Aim: find among 9 crystals of space group P4/mmm one whose longitudinal speed of sound is 4.58 km/s, within 0.09 km/s. Candidates are run one by one with r2SCAN in VASP.

From earlier work, the mean nearest-neighbour distance of each candidate is as follows.

| candidate | mean nearest-neighbour distance (Å) |
|---|---|
| CaCdO2 | 2.376 |
| CuSnPF | 2.246 |
| CuPd2Sn | 2.773 |
| CoNi | 2.429 |
| Ba6SiGeO2 | 2.905 |
| BaNbPO2 | 2.342 |
| Sn3PbSeS3 | 2.952 |
| Li6BiAs | 2.752 |
| TaAlPb2O6 | 2.087 |

Previous results suggest that, for crystals of space group P4/mmm, the longitudinal speed of sound is mostly lower where the mean nearest-neighbour distance is larger. Candidates are picked with this in mind. A first run on CoNi returns a longitudinal speed of sound of 6.13 km/s. As the result is above the target, the next candidate should have a larger mean nearest-neighbour distance. Ba6SiGeO2, at 2.905 Å, comes out at 3.95 km/s. On a straight line through the last two results, the target would lie at a mean nearest-neighbour distance of roughly 2.767 Å. Among the remaining candidates CuPd2Sn comes closest, with 2.773 Å. It gives 4.59 km/s. This is the crystal we were looking for, so the search stops here.